The question addressed here is what pressure gives Ba2N (R-3m) a lattice parameter c of 21.595 Å, to within 0.030 Å. Each step is a calculation with PET-OMat-S, carried out in UPET 0.3.1. The available settings are limited to 0, 0.5, 1 and 2 GPa.

Starting at 2 GPa, the value obtained is 21.413 Å. The value so far is too low. Since pressure usually shortens the lattice parameters, the next run used 1 GPa, which gave 21.533 Å. The last two runs, joined by a straight line, point to about 0.48 GPa. Taking the nearest available setting, 0.5 GPa, gives 21.605 Å. That lies close enough to 21.595 Å, and the search stops after three runs.